Among 9 crystals that contain gold, one with a maximum zone-centre phonon frequency without LO shift of 195.3 cm⁻¹, within 5.0 cm⁻¹, is sought. The maximum zone-centre phonon frequency without LO shift is calculated for one candidate after another with EAM in LAMMPS 22 Jul 2025. The table below lists the volume per atom of the candidates as known from earlier calculations.

| candidate | volume per atom (Å³) |
|---|---|
| Ni3Au (R-3m) | 12.745 |
| CoCuAu2Pd2 (Pm) | 14.562 |
| ZrAu7Pt (Imm2) | 17.741 |
| Au4Pd (C2/m) | 16.518 |
| Ni3Au (Pmmm) | 12.462 |
| Au5Pt3 (P4mm) | 16.340 |
| Fe2CoAu (Pmmm) | 12.805 |
| Cu2AgAu (P4/mmm) | 14.586 |
| Ni7Au (P4/mmm) | 11.604 |

For crystals that contain gold, a larger volume per atom has mostly been found together with a lower maximum zone-centre phonon frequency without LO shift. The next candidate is chosen on this basis.

1. A maximum zone-centre phonon frequency without LO shift of 137.2 cm⁻¹ is obtained for the first candidate, Au5Pt3.
2. This is too low, so a crystal with a smaller volume per atom is taken next: CoCuAu2Pd2, with 14.562 Å³. It gives 219.3 cm⁻¹.
3. A volume per atom of about 15.082 Å³ is estimated for the target by a straight line through the last two points. Cu2AgAu, with 14.586 Å³, comes nearest and yields 208.8 cm⁻¹.

The search was stopped after three runs. A volume per atom between 14.586 Å³ and 16.340 Å³ is indicated for the wanted crystal, but none of the remaining candidates lies in that interval. The nearest value, 208.8 cm⁻¹, was found for Cu2AgAu.